Question: which of 12 point defects in crystals that contain aluminium reaches a substitution energy of 3.4 eV, within 0.1 eV? I answer it one calculation at a time, with PBE in VASP 6.6.1. Each candidate's distance to the site's neighbours, taken from earlier calculations, is shown below.

| candidate | crystal structure | defect | mean distance to neighbours (Å) |
|---|---|---|---|
| YAl2 | cubic Laves | Ga-doped, cell of 24 atoms | 2.792 |
| Al3NiCu | P3m1 | Cd-doped, cell of 30 atoms | 2.755 |
| Zr2AlN | P6_3/mmc | In-doped, cell of 32 atoms | 3.151 |
| AlCo | P4/mmm | Ge-doped, −0.5% biaxial strain in the (001) plane, cell of 32 atoms | 2.446 |
| Ti4AlGeC2 | P-6m2 | Hg-doped, −1.2% biaxial strain in the (0001) plane, cell of 32 atoms | 2.986 |
| SrAl2Si2 | P-3m1 | Ga-doped, cell of 30 atoms | 2.556 |
| AlCuSn2O6 | R3 | Zn-doped, cell of 40 atoms | 2.136 |
| Sc2AlGaIn2N6 | Pmm2 | Sn-doped, cell of 24 atoms | 2.307 |
| AlB2P3 | P3m1 | Si-doped, cell of 24 atoms | 2.238 |
| ZnAl4Pd | I222 | In-doped, −1.2% biaxial strain in the (100) plane, cell of 24 atoms | 2.751 |
| Cr4AlCuS8 | F-43m | Br-doped, cell of 28 atoms | 2.578 |
| Ta2NbAl9 | Fmmm | Hf-doped, cell of 36 atoms | 2.857 |

For point defects in crystals that contain aluminium, I know from earlier results that the substitution energy is mostly lower when the distance to the site's neighbours is larger. I pick candidates accordingly. Br-doped Cr4AlCuS8 comes first. It gives 0.8 eV. Below target. The next choice is Zn-doped AlCuSn2O6, with a smaller distance to the site's neighbours of 2.136 Å, giving 3.4 eV. So this is the one, and I stop here.